## Locating a chosen minimum direct gap within crystals that contain germanium

Among 11 crystals that contain germanium, I searched for one whose minimum direct gap equals 6.58 eV to within 0.20 eV, using PBE0 calculations in VASP, one candidate at a time. Before these calculations, I relaxed all structures with r2SCAN.

The table below gives the known mean atomic mass for every candidate.

<table>
<tr><th>candidate</th><th>structure</th><th>mean atomic mass (u)</th></tr>
<tr><td>TiGeO3</td><td>Amm2</td><td>34</td></tr>
<tr><td>SiGe5P8</td><td>Pm</td><td>46</td></tr>
<tr><td>Hf3GeO8</td><td>P-43m</td><td>61</td></tr>
<tr><td>Hf2GeSnO8</td><td>Cm</td><td>56</td></tr>
<tr><td>GeSnO4</td><td>P312</td><td>43</td></tr>
<tr><td>ZrPdGe</td><td>half-Heusler</td><td>90</td></tr>
<tr><td>TiGeO4</td><td>P312</td><td>31</td></tr>
<tr><td>SiGe</td><td>zinc blende</td><td>50</td></tr>
<tr><td>CdAg2GeS4</td><td>Pmn2_1</td><td>66</td></tr>
<tr><td>Si3GeO8</td><td>C2/m</td><td>24</td></tr>
<tr><td>Ge8Te3Se2S3</td><td>C2/m</td><td>76</td></tr>
</table>

For crystals that contain germanium, earlier calculations show that the minimum direct gap mostly falls as the mean atomic mass rises: a higher mean atomic mass usually comes with a smaller minimum direct gap. This guided my choice. The first candidate is Hf2GeSnO8, whose minimum direct gap comes out as 5.23 eV. To raise the result, I turned to SiGe5P8, which has a lower mean atomic mass of 46 u. Its result is 1.19 eV. The result of SiGe5P8 departs from the expected trend and moves away from the target, so more than the mean atomic mass is involved. The search went on. To raise the result, I turned to TiGeO4, which has a lower mean atomic mass of 31 u. Its result is 6.57 eV. The calculation for TiGeO4 gives 6.57 eV, which meets the target of 6.58 eV.